**Searching films with (11-20) faces that contain selenium for a target electron affinity**

This search asks which of 14 films with (11-20) faces that contain selenium has an electron affinity of 3.49 eV to within 0.04 eV. Candidates are calculated one by one with r2SCAN, using the unnamed code. From earlier calculations, the candidates have the following band gaps.

```
candidate           crystal structure                    film  band gap (eV)
Zn5Te4Se(11-20)                   R3m                   6.4 Å          1.997
MgZnSe2(11-20)                    R3m                  12.4 Å          2.682
MgCdSe2(11-20)                    R3m                   6.5 Å          2.488
Zn2Cd2SeS3(11-20)                 R3m                   4.0 Å          2.672
Pb5Te3Se2(11-20)                 R-3m                   8.9 Å          1.264
Zn6Cd2SeS7(11-20)                   –  8 Å, Se at the surface          2.736
ZnAl4As4Se(11-20)                 R3m                   4.0 Å          2.365
MgZn4SeS4(11-20)                  R3m                   7.7 Å          2.977
CdHg2Te2Se(11-20)                P3m1                   9.2 Å          1.166
Zn2Cd3Se2S3(11-20)                R3m                   6.1 Å          2.211
Zn4HgTe2Se3(11-20)                R3m                   6.2 Å          1.872
Zn2SeS(11-20)                    P3m1                   7.8 Å          2.910
Zn2BeSe2S(11-20)                 P3m1                   9.5 Å          2.812
Zn3Hg2SeS4(11-20)                 R3m                   7.9 Å          1.740
```

Earlier results for films with (11-20) faces that contain selenium show that those with a larger band gap mostly have a smaller electron affinity. This guides the choice of candidates. Our first choice is MgZn4SeS4(11-20), with a result of 3.25 eV. That falls short. A crystal with a smaller band gap is next, namely MgCdSe2(11-20) at 2.488 eV, giving 3.60 eV. A straight line through the last two points reaches the target at a band gap near 2.642 eV. The best match left is Zn2Cd2SeS3(11-20), with a band gap of 2.672 eV, which gives 3.54 eV. Linear estimation from the last two results points to a band gap of about 2.825 eV. Next is Zn2BeSe2S(11-20), closest at 2.812 eV, giving 3.22 eV. From the last two results, a linear estimate suggests a band gap of about 2.694 eV. We take MgZnSe2(11-20), the nearest remaining crystal at 2.682 eV, and get 3.51 eV. This crystal is the one we were looking for.